The transverse strain of MgO2 (Pa-3) should come to 0.54 % (tolerance 0.08 %). The strain along [001] under uniaxial stress is varied, and each setting is calculated with HSE06 in the unnamed code. Calculations are limited to -3, -1.5, +1.5 and +3 %.

Run 1, at -1.5 %, yields 0.36 %.

A crystal that is stretched in one direction usually shrinks across it. With the value too low, that points to -3 % as the next setting. Result: 0.74 %. Search ends without a match. -3 % and -1.5 % are adjacent settings, and 0.54 % falls between their results. Neither is within the tolerance. The nearer one is -1.5 %, with 0.36 %. Linear interpolation puts the target at about -2.2 %.